Calculations with PBE in GPAW with local orbitals are performed on one candidate at a time to find which of 9 films that contain silicon has an ionisation energy of 6.00 eV, within 0.10 eV. The crystal structures had previously been relaxed with PBEsol. The band gap of each candidate, known from earlier calculations, is listed in the following table.

```
candidate	crystal structure	film	band gap (eV)
SnSiO4(010)	Cmmm	6.4 Å	1.6
SiGeO4(100)	Pmn2_1	5.6 Å	2.9
Sc2TiSiO7(010)	Cm	13.0 Å	3.7
TiSi3C4(11-20)	P3m1	7.8 Å	0.7
Si2Ge3Sn(11-20)	P3m1	8.1 Å, H-capped	1.3
Si2GeN4(010)	P2_1/m	5.9 Å	1.7
Si5S2O8(001)	–	9 Å, S at the surface	3.2
SiO2(001)	–	9 Å, O at the surface	4.0
Si5Se2O8(001)	–	9 Å, Se at the surface	2.6
```

Among films that contain silicon, a larger band gap has been found in earlier results to go mostly with a higher ionisation energy, and the selection was guided accordingly. A value of 7.80 eV is found for the first candidate, SiO2(001). To lower the result, a crystal with a smaller band gap is selected: Si5Se2O8(001) (2.6 eV). Its calculation yields 6.13 eV. This result is too high, so a crystal with a smaller band gap is taken next: Si2GeN4(010), with a band gap of 1.7 eV. It gives 5.98 eV. The target of 6.00 eV is reached within the tolerance, and the search was completed after three runs with this crystal.